We seek the pressure at which NiPdGe2 (P2_1/m) has a volume per atom of 15.302 Å³, to within 0.070 Å³, and determine it with BEEF-vdW calculations in VASP. We are restricted to the settings 0, 3, 6 and 12 GPa, since these are the only ones for which calculations can be run.

We begin at 6 GPa and obtain 14.780 Å³. The value so far is too low. Since pressure lowers the volume per atom, the next setting lies on the side that corrects this, and it is 3 GPa. It gives 15.102 Å³. By a linear estimate from the two latest runs the target lies at about 1.1 GPa, so the next run is made at 0 GPa, the nearest setting available. It gives 15.475 Å³. The available settings do not allow the target of 15.302 Å³ to be met within the tolerance. The two neighbouring settings 0 GPa and 3 GPa bracket it, and 0 GPa comes nearer, with 15.475 Å³. A straight line between their results meets the target at about 1.4 GPa.